Which pressure gives Ti2MnFeO6 (R3) a maximum atomic spin moment of 3.883 μB within 0.005 μB? Runs with PBEsol in VASP answer this. Only the settings 0, 1.5, 3 and 4.5 GPa are available for runs.

The first run, at 0 GPa, gives 3.951 μB.

The first run used the extreme setting, and its value was too high, so only settings on one side remain. Next is 3 GPa, giving 3.886 μB.

The search is complete after two runs, as this result lies within tolerance.